**Screening crystals of four elements by band gap**

Sought is a crystal among 9 crystals of four elements whose band gap lies within 0.1 eV of 2.9 eV. Calculations use TPSS in VASP 6.6.1, one candidate after another. The crystal structures were relaxed beforehand with another method, r2SCAN.

For all candidates, the mean atomic mass is given below:

\begin{tabular}{lr}
\hline
candidate & mean atomic mass (u) \\
\hline
La2LuAlO6 (C2/m) & 57.58 \\
BaTi2PbO6 (Pmm2) & 53.63 \\
Mg4SiSnO8 (P3m1) & 26.57 \\
Si2GeSnO8 (Imm2) & 31.29 \\
In3AsPN (P3m1) & 77.39 \\
Ti4MoC2N3 (R3m) & 35.35 \\
Ga5InAs5P (Cm) & 72.42 \\
Hf2NbCN2 (P-3m1) & 81.65 \\
ScVPb2O6 (P4/mmm) & 60.63 \\
\hline
\end{tabular}

Earlier results for crystals of four elements show that those with a higher mean atomic mass mostly have a smaller band gap. This guides the choice of the next candidate.

Starting with Ga5InAs5P, the result is 0.6 eV. The result lies below the target, so Ti4MoC2N3, whose mean atomic mass is lower at 35.35 u, is tried. It gives 0.0 eV. The rule of thumb fails for Ti4MoC2N3, whose result moved away from the target. Since mean atomic mass does not settle it alone, the search goes on. Since the value is too low, the search moves to a lower mean atomic mass. The choice is Mg4SiSnO8 (26.57 u), which gives 3.2 eV. By a linear estimate from the last two results, the target lies at a mean atomic mass near 27.39 u. Closest among the rest is Si2GeSnO8, at 31.29 u, which gives 2.9 eV. The search therefore ends here, after four runs, with the crystal that reaches 2.9 eV.